Which of 11 films with (010) faces has an ionisation energy of 6.619 eV, within 0.090 eV? To answer this, the ionisation energy of one candidate after another is calculated with PBE0@PBE in GPAW. The crystal structures used here had been relaxed beforehand with PBEsol.

Earlier calculations provide the band gap for every candidate. These values are collected in the following table.

| candidate | crystal structure | film | band gap (eV) |
|---|---|---|---|
| AlGaIn3As5(010) | Cm | 4.2 Å | 2.893 |
| TaAlO4(010) | Pbcn | 11.3 Å | 6.050 |
| GaAlAs2(010) | Pmc2_1 | 6.9 Å | 2.728 |
| ZrO2(010) | Pnma | 6.8 Å | 6.081 |
| SiGe(010) | Ama2 | 11.1 Å, H-capped | 2.382 |
| Rb2S(010) | Pnma | 7.6 Å | 2.944 |
| AlGaB2N4(010) | Cm | 5.7 Å | 4.474 |
| HfO2(010) | P2_1/c | 10.3 Å | 4.010 |
| ZrHfO4(010) | Pmmn | 7.1 Å | 6.145 |
| InI(010) | Cmcm | 18.7 Å | 2.244 |
| AlGa2As3(010) | Imm2 | 18.1 Å | 2.178 |

Among films with (010) faces, a larger band gap has mostly gone together with a higher ionisation energy in earlier results, and the search uses this as a guide.

The first candidate is AlGa2As3(010), and its ionisation energy comes out as 5.803 eV. The value is below the target. The next candidate therefore has a larger band gap: Rb2S(010), at 2.944 eV, gives 3.919 eV. The calculation for Rb2S(010) did not follow the rule of thumb, as its result lies further from the target. The band gap is thus only a rough guide, and the search proceeds. To raise the value toward the target, we move to a larger band gap with ZrHfO4(010), whose band gap is 6.145 eV. Its result is 7.386 eV. Since the last result is too high, AlGaB2N4(010) is chosen next for its smaller band gap of 4.474 eV. The calculation gives 6.628 eV. This is the crystal the search was looking for, so no further candidates need to be checked.